For Co3Pd2PtO6 (C2/m), the biaxial strain in the (010) plane was sought at which the calculated mean nearest-neighbour distance equals 1.919 Å within 0.001 Å. All runs used PET-OMAD-S in UPET 0.3.1. Runs are restricted to -0.75, 0, +0.75 and +1.5 %.

A value of 1.897 Å is obtained in the first run, at -0.75 %. The value obtained so far is too low. Since stretching a crystal usually moves its atoms apart, the next run uses +0.75 %, which gives 1.913 Å. Joining the last two runs by a straight line gives an estimate of about +1.31 %, and the closest setting that can be used, +1.5 %, gives 1.919 Å. Since this is within the tolerance, no further runs are needed, and the search is complete after three runs.